The aim is to find the biaxial strain in the (0001) plane at which the density of states near the Fermi level of IrSn (NiAs type) reaches 0.416 states/eV per atom, within 0.005 states/eV per atom. Calculations with LDA in FLEUR MaX-R8.1 are used to answer this. The geometries come from an earlier relaxation with PBEsol. Because the runs were restricted to -1.6, -0.8, 0, +0.8 and +1.6 %, intermediate settings are not considered here.

For the first run, at 0 %, the value obtained is 0.393 states/eV per atom. This is below the target, and a single run does not show in which direction to move, so a second run is made at −0.8 %. It gives 0.378 states/eV per atom. From a straight line through the latest two points, the target is expected at about +1.23 %. The next run therefore uses +1.6 %, the closest available setting, and yields 0.463 states/eV per atom. With the target enclosed by the values at 0 % and +1.6 %, a run at the intermediate setting +0.8 % follows. The result is 0.418 states/eV per atom. Since the target of 0.416 states/eV per atom is met within the tolerance, the search stops here. An interpolation between the calculated points places exactly 0.416 states/eV per atom at about +0.736 %.